### Search over biaxial strain in the (001) plane for a specified band gap of ZrO2 (P4_2/nmc)

Using PBE in Quantum ESPRESSO 7.5, runs on ZrO2 (P4_2/nmc) are made at several values of biaxial strain in the (001) plane until the band gap comes to 3.377 eV, within 0.030 eV. The accessible settings are limited to 0, +1.2, +2.4 and +3.6 %, and the answer is therefore confined to these values.

The series began at +1.2 %, with a result of 3.813 eV.
The value exceeds the target, and one run alone does not indicate the direction. A second run at +2.4 % gave 3.585 eV.
According to a linear estimate based on the last two runs, the target lies at about +3.5 %. The nearest possible setting is +3.6 %, and it gave 3.364 eV.
The result agrees with the target of 3.377 eV within the tolerance, so no further runs are needed. The search took three runs.